The aim is to find the pressure at which the Fermi velocity of WN (WC type) reaches 7.265 ×10⁵ m/s, within 0.020 ×10⁵ m/s. This is determined by a series of PBEsol calculations in Elk 10.4.9. Structural relaxation was carried out beforehand with a different method, PBE. Calculations are available only at the following settings: 0, 4, 8 and 16 GPa.

The search begins at 0 GPa, where the result is 7.142 ×10⁵ m/s.

The first run used the extreme setting, and the value it gave is too low. Only settings on one side of the range remain, so 4 GPa is tried next. It gives 7.227 ×10⁵ m/s.

The last step brought the value closer but fell short, so the setting is advanced to 8 GPa. The result is 7.308 ×10⁵ m/s.

The adjacent settings 4 GPa and 8 GPa enclose the target of 7.265 ×10⁵ m/s between their results, and no further setting lies between them. Neither result is within the tolerance. The closest result is that of 4 GPa, 7.227 ×10⁵ m/s, and a straight line between the two reaches the target near 5.9 GPa.